Matching a target bulk modulus across crystals of space group P6/mmm that contain cobalt

This search asks which of 10 crystals of space group P6/mmm that contain cobalt has a bulk modulus of 99.75 GPa, within 6.00 GPa. We calculate the bulk modulus with PET-OMat-S in UPET 0.3.1, one candidate at a time.

Earlier calculations supply these values of the formation energy for the candidates:

| candidate | formation energy (eV/atom) |
|---|---|
| CeCo3Ag2 | 0.1386 |
| MgCo6Si6 | -0.4473 |
| CaZrCo10 | -0.0069 |
| CaTiCo10 | 0.0656 |
| KCo2Hg9 | 0.1356 |
| CoSn | -0.0924 |
| CaLi9Co2 | 0.2204 |
| MgGa6Co6 | -0.2013 |
| LuCo5 | -0.1297 |
| LuCo3P2 | -0.7944 |

In earlier results, crystals of space group P6/mmm that contain cobalt whose formation energy is higher mostly show a bulk modulus that is lower. The choice of candidates relies on this.

We start with MgCo6Si6, whose bulk modulus comes out as 183.71 GPa.

To bring the value down, the next candidate is CaTiCo10, with a higher formation energy of 0.0656 eV/atom. It gives 139.07 GPa.

Too high, so we choose CaLi9Co2, whose formation energy is higher at 0.2204 eV/atom. Its result is 19.67 GPa.

From a straight line through the last two points, the target lies at a formation energy near 0.1166 eV/atom. The nearest remaining crystal, KCo2Hg9 at 0.1356 eV/atom, returns 31.74 GPa.

The results so far and the search rule suggest that the wanted crystal should have a formation energy between 0.0656 eV/atom and 0.1356 eV/atom. No untried candidate falls in this range, so the search stops here. Across four runs, the closest value is 139.07 GPa, for CaTiCo10.